**A screen of films with (110) faces for a target electron affinity**

We searched 12 films with (110) faces for an electron affinity of 4.61 eV (within 0.07 eV). The electron affinity of each candidate was computed in turn with WC in GPAW 26.7.0. Structural relaxation was carried out separately, with PBEsol, ahead of these calculations.

Earlier calculations give the band gap for every candidate, as summarised in the following table.

```
candidate      crystal structure                     film  band gap (eV)
In2Tl3I5(110)                  –  15 Å, In at the surface            0.9
BN(110)              zinc blende                   10.2 Å            2.4
InTe(110)                   C2/m                    8.3 Å            0.4
BP(110)              zinc blende                    8.0 Å            0.5
HgSe(110)                      –   9 Å, Se at the surface            0.6
Rb2Tl3I5(110)                  –  15 Å, Rb at the surface            1.7
ZrO2(110)                      –   7 Å, Zr at the surface            3.1
SiGe(110)            zinc blende          7.9 Å, H-capped            1.2
NaCl(110)              rock salt                    7.9 Å            4.4
B3P2N(110)                     –   10 Å, N at the surface            0.7
K2Tl3I5(110)                   –   15 Å, K at the surface            1.7
InCuSe2(110)               I-42d                    6.1 Å            0.7
```

For films with (110) faces, earlier results indicate that the electron affinity is mostly smaller where the band gap is larger. We rely on this when choosing candidates.

1. First in line is ZrO2(110). Its electron affinity is 2.89 eV.
2. The result falls short of the target, which points to a smaller band gap. We therefore take B3P2N(110) (0.7 eV) and obtain 4.25 eV.
3. The value lies below the target, so we move to InTe(110), whose smaller band gap of 0.4 eV should help. It gives 4.61 eV.

This is within the tolerance of the target value, so this crystal is the one we were looking for, found after three runs.